Which of 15 crystals of space group C2 has a band gap of 4.32 eV, within 0.20 eV? The band gap is calculated for one candidate at a time, with rVV10 in VASP. Each candidate's mean atomic mass is known in advance. It is given below.

| candidate | mean atomic mass (u) |
|---|---|
| VCoP2S6 | 36.4 |
| CoPS3 | 37.2 |
| Si2SnO6 | 30.1 |
| VFeP2S6 | 36.1 |
| VMnP2S6 | 36.0 |
| TiSi2O6 | 22.2 |
| TiVP2Te6 | 92.6 |
| AgBP2S6 | 37.3 |
| BiTeS2 | 100.2 |
| VCrP2Se8 | 66.4 |
| Si2CO6 | 18.2 |
| Si2GeO6 | 25.0 |
| AsSe2 | 77.6 |
| VNiP2S6 | 36.4 |
| NbBr2O | 67.2 |

We choose by mean atomic mass. For crystals of space group C2, a higher mean atomic mass has mostly gone with a smaller band gap.

First candidate: VCoP2S6. Result: 0.00 eV. That is too low. So a crystal with a lower mean atomic mass is next: Si2CO6, with 18.2 u. It gives 5.90 eV. A linear estimate from the last two results gives a mean atomic mass of about 23.1 u. The closest remaining candidate is TiSi2O6 (22.2 u). Its result is 4.20 eV. This crystal matches the target. The search ends.